Here the candidates are 9 crystals that contain gallium, and the target is a formation energy of -0.440 eV/atom within 0.040 eV/atom. We compute it with r2SCAN in VASP for one crystal at a time.

Before starting, it helps to collect what earlier calculations tell us about the mean nearest-neighbour distance of each candidate:

| candidate | mean nearest-neighbour distance (Å) |
|---|---|
| GaBi2SbTe6 (Cm) | 2.877 |
| GaHgSbSe (R3m) | 2.560 |
| GaFe2Pt (F-43m) | 2.581 |
| Ta3Nb3Ga4 (Amm2) | 2.567 |
| RbHf2GaO6 (P4/mmm) | 2.063 |
| Ga2InBi2P (I-4m2) | 2.628 |
| GaIn3N4 (R-3m) | 2.263 |
| Ga4Te5Se (P1) | 2.541 |
| Ga2NiO4 (I4/mmm) | 1.814 |

In earlier work on crystals that contain gallium, crystals with a larger mean nearest-neighbour distance mostly had a higher formation energy. We rely on this trend, within crystals that contain gallium, to pick the next candidate.

Our first candidate, GaBi2SbTe6, gives -0.001 eV/atom.

The value exceeds the target, so Ga2InBi2P, with a smaller mean nearest-neighbour distance of 2.628 Å, comes next and gives -0.062 eV/atom.

That is too high, so the next candidate has a smaller mean nearest-neighbour distance: Ga4Te5Se, with 2.541 Å. It gives -0.449 eV/atom.

This crystal matches the target of -0.440 eV/atom, and the search ends after three runs.